Which of 14 crystals of space group C222 that contain oxygen has a density of 2.537 g/cm³, within 0.200 g/cm³? Each candidate is calculated in turn. The calculations use r2SCAN in VASP. For all candidates, the mean atomic mass is known in advance. The values follow.

```
candidate  mean atomic mass (u)
HfVIr2O8                     62
ZrHfGe2O8                    45
GePb2O6                      65
ScNb2VO8                     34
HfV3O8                       38
ZrSi2O6                      27
Ti2TaNbO8                    41
ZrHfNb2O8                    49
V2O                          39
Zr2HfTiO8                    45
Zr3MoO8                      41
Ti2CO6                       23
ScNb2AlO8                    32
HfTa2VO8                     60
```

Among crystals of space group C222 that contain oxygen, a higher mean atomic mass mostly goes with a higher density. Earlier results show this. The choice of candidate follows from it.

HfVIr2O8 is calculated first. Its density is 8.401 g/cm³.

That is too high. The next candidate has a lower mean atomic mass. It is ZrSi2O6, with a mean atomic mass of 27 u. It gives 2.631 g/cm³.

The match is found. The search ends here, after two runs.